Band gap across crystals that contain yttrium: searching for a target value

The question is which of 12 crystals that contain yttrium has a band gap of 0.75 eV, within 0.10 eV. The band gap is calculated with PBE in VASP, one candidate at a time. From earlier calculations we already know the formation energy of each candidate:

| candidate | formation energy (eV/atom) |
|---|---|
| YAl8Cu4 (I4/mmm) | −0.3123 |
| LaYGa2O6 (P-3m1) | −2.6541 |
| Y2Sc3InN6 (Pm) | −1.3858 |
| YScInN3 (Amm2) | −1.0463 |
| YScInN3 (Pm) | −1.0626 |
| Y2GaN3 (P3m1) | −1.0565 |
| Y2Sc3InAs6 (Cm) | −1.1305 |
| Y2Sc2InN5 (C2/m) | −1.3555 |
| LiYF4 (R-3m) | −3.6178 |
| Y3Al2BN6 (P3m1) | −0.9264 |
| YInB2N4 (Pmm2) | −0.2530 |
| YAuTe2 (R3m) | −0.7467 |

A rule of thumb from earlier work on crystals that contain yttrium: where the formation energy is higher, the band gap is mostly smaller. This guides the choice here. First up is YAl8Cu4, with a band gap of 0.00 eV. Too low. A lower formation energy should help, so YAuTe2 is next, with a formation energy of −0.7467 eV/atom, and it gives 0.00 eV. That is too low, so the next candidate should have a lower formation energy: Y2Sc3InAs6, with −1.1305 eV/atom. It gives 0.00 eV. To bring the value up, the next candidate needs a lower formation energy. That is Y2Sc3InN6, with −1.3858 eV/atom, which gives 1.09 eV. Fitting a straight line to the last two results gives a formation energy of about −1.3062 eV/atom. The remaining candidate closest to that is Y2Sc2InN5 (−1.3555 eV/atom), and it comes out at 0.75 eV. So this crystal is the one, found after five runs.